Finding the biaxial strain in the (111) plane that gives CsRbSnI6 (F-43m) the wanted in-plane stress

The aim here is to find the biaxial strain in the (111) plane at which CsRbSnI6 (F-43m) has an in-plane stress of 0.29 GPa, within 0.04 GPa. The calculations use PBEsol in the unnamed plane-wave code. Keep in mind that results exist only at -1.5, -0.75, +0.75 and +1.5 %.

Starting at -0.75 %, we get -0.20 GPa. So far the result is too low. We know that more stretching needs more tensile stress, so the search moves to +0.75 %. That run gives 0.17 GPa.

The last two points, joined by a straight line, hit the target at about +1.24 %. At +1.5 %, the nearest setting on offer, the result is 0.31 GPa. It is within the tolerance, so the search is done after three runs.